## Biaxial strain in the (0001) plane as a control on the volume per atom of AlBPN (P-6m2)

Calculations with PBE+D3(BJ) in VASP serve to locate the biaxial strain in the (0001) plane at which AlBPN (P-6m2) reaches a volume per atom of 14.58 Å³, within 0.06 Å³. Runs are possible at -2, -1, 0, +1 and +2 % only, so the answer has to be one of these settings.

A first run is made at -1 % and gives 13.75 Å³. It is known that stretching a crystal usually gives it more volume. With the current value too low, this points to 0 %, and the result there is 14.03 Å³. Linear estimation from the last two runs gives about +2.0 %. At +2 %, the closest setting available, the result is 14.59 Å³. The run at +2 % gives 14.59 Å³, which meets the target of 14.58 Å³, after three runs in all.